For ZnHgTeS (Pmm2), the aim is to find the biaxial strain in the (001) plane at which the volume per atom becomes 26.28 Å³, within 0.02 Å³. This was done with Stillinger-Weber, using LAMMPS. Keep in mind that we can run it at -0.8, 0, +0.8 and +1.6 %, and at no other setting.

At 0 %, the first calculation gave 26.44 Å³.

The value so far is too high. Since stretching a crystal usually gives it more volume, the next setting belongs on the side that corrects this, so I tried −0.8 %, which gives 26.29 Å³. This result is close enough to 26.28 Å³, so no further runs are needed. The search took two runs in total.